Target: an electron mean free path at 300 K of 6.19 nm within 0.40 nm, among 11 crystals that contain aluminium. Each candidate is calculated in turn with PBEsol in the unnamed code. Known Drude plasma energies of the candidates, taken from earlier calculations, are listed below.

```
candidate	structure	Drude plasma energy (eV)
Al2CuRh3	P4/mmm	4.95
AlGaRu2	Heusler	7.14
Al2PN	R-3m	5.77
Al2RhIr	P3m1	5.86
Ti2AlMo	Heusler	3.56
Sc3AlO	Pm-3m	3.71
Al5Mo	R32	4.08
Hf2Al	I4/mcm	3.68
AlNiCu2	P4/mmm	6.44
YAl2	cubic Laves	3.50
BaAl2AuGe	I4mm	3.77
```

Earlier results for crystals that contain aluminium show that a higher Drude plasma energy mostly goes with a longer electron mean free path at 300 K. This guides the choice of candidates.

1. Starting with BaAl2AuGe: electron mean free path at 300 K 9.58 nm.
2. The result is too high, which points to a lower Drude plasma energy. The next candidate is therefore YAl2, with a Drude plasma energy of 3.50 eV, and it gives 6.22 nm.

This crystal is the one looked for, and the search ends here.